Selecting among crystals that contain gallium by elastic constant C13

The question is which of 13 crystals that contain gallium has an elastic constant C13 of 27.6 GPa, within 4.0 GPa. The elastic constant C13 is calculated with PBEsol in the unnamed plane-wave code, for one candidate at a time.

Earlier calculations give the formation energy for every candidate. They are listed below.

```json
[
  {"candidate": "Al2GaInO6", "structure": "P-6m2", "formation energy (eV/atom)": -2.0747},
  {"candidate": "AlGa3In2Sb6", "structure": "P3m1", "formation energy (eV/atom)": -0.0851},
  {"candidate": "GaIr3Ge2", "structure": "P6/mmm", "formation energy (eV/atom)": -0.1960},
  {"candidate": "AlGa3InSb5", "structure": "R3m", "formation energy (eV/atom)": -0.0926},
  {"candidate": "YGaPt2", "structure": "P6_3/mmc", "formation energy (eV/atom)": -1.0517},
  {"candidate": "Mg2GaIn3O8", "structure": "R-3m", "formation energy (eV/atom)": -1.9804},
  {"candidate": "Sc3GaIn2N6", "structure": "P3m1", "formation energy (eV/atom)": -0.9544},
  {"candidate": "ZnGaIn3CdO8", "structure": "R3m", "formation energy (eV/atom)": -1.5693},
  {"candidate": "AlGaIn2Se6", "structure": "R3", "formation energy (eV/atom)": -0.5281},
  {"candidate": "LuGaO3", "structure": "P6_3cm", "formation energy (eV/atom)": -2.7952},
  {"candidate": "Ga3CuAs2Se2", "structure": "P-4m2", "formation energy (eV/atom)": -0.3749},
  {"candidate": "GaAuSnS4", "structure": "I-4", "formation energy (eV/atom)": -0.3834},
  {"candidate": "AlGa3InN5", "structure": "R3m", "formation energy (eV/atom)": -0.5779}
]
```

Among crystals that contain gallium, the formation energy and the elastic constant C13 mostly move in opposite directions. So a higher formation energy points to a lower elastic constant C13. This guides the next choice.

AlGa3InN5 is the first candidate. Its elastic constant C13 is 87.9 GPa. Since this is too high, AlGa3In2Sb6 is chosen next. Its formation energy, −0.0851 eV/atom, is higher. It gives 23.3 GPa. A linear estimate from the last two results places the target near a formation energy of −0.1179 eV/atom. The closest remaining candidate is AlGa3InSb5 (−0.0926 eV/atom). It gives 27.0 GPa. The value is close enough to 27.6 GPa. This crystal is therefore the answer.